### Selecting one of the crystals of space group P2/m by its minimum direct gap

This experiment searches 11 crystals of space group P2/m for a minimum direct gap of 1.14 eV, with a tolerance of 0.08 eV. The minimum direct gap of each candidate is obtained separately with PBE in Quantum ESPRESSO 7.5. Geometries were taken from a prior relaxation with PBEsol. The candidates with their known mean atomic mass are as follows.

| candidate | mean atomic mass (u) |
|---|---|
| RbLaMg4As4 | 62.1 |
| Sc5InN6 | 35.3 |
| RbMg4ScAs4 | 52.7 |
| Pb4Te2SeS | 149.4 |
| Pb8Se5S3 | 134.3 |
| ScAlGaInN4 | 39.1 |
| Ti3SiO8 | 25.0 |
| Y5InN6 | 53.6 |
| Al5InN6 | 27.8 |
| Nb2O5 | 38.0 |
| SiGeSn2O8 | 38.8 |

Among crystals of space group P2/m, earlier calculations indicate that a higher mean atomic mass usually goes with a smaller minimum direct gap, and the search is guided accordingly.

1. The search starts with SiGeSn2O8, which gives 1.53 eV.
2. Since the value lies above the target, Y5InN6 is chosen for its higher mean atomic mass of 53.6 u. Its result is 0.64 eV.
3. The last two results, taken on a straight line, point to a mean atomic mass of about 45.3 u. The next candidate is therefore ScAlGaInN4 (39.1 u), giving 1.15 eV.

The result matches the target of 1.14 eV, so this crystal is the one looked for, found after three runs.